Goal: the share of Ge replaced by Sn at which the bulk modulus of SiGe3O8 (P2/m) reaches 218.11 GPa, within 1.00 GPa. Calculations with PBE in the unnamed plane-wave code answer this. Runs are possible only at 0, 33.3, 66.7 and 100 %.

At 33.3 %, the first run gives 210.83 GPa.

Too low. One point gives no direction, so the second run is at 100 %, giving 192.43 GPa.

The last two runs, joined by a straight line, point to about 7 %. The nearest setting available is 0 %, which gives 217.84 GPa.

The result meets the target of 218.11 GPa within tolerance, and the search is complete.